# The pressure at which KNbO3 (R3m) reaches a target density

We search for the pressure that sets the density of KNbO3 (R3m) to 4.575 g/cm³ within 0.010 g/cm³. Each run uses PW91 in SIESTA. Calculations are available only at 0, 2, 4 and 6 GPa.

The initial setting is 0 GPa. It yields 4.494 g/cm³. The result to date is too low. The next step follows from the fact that pressure raises the density. Setting 4 GPa gives 4.627 g/cm³. A straight line through the last two runs reaches the target near 2.4 GPa. The nearest available setting is 2 GPa. It gives 4.568 g/cm³. This is within the tolerance, so no further run is needed.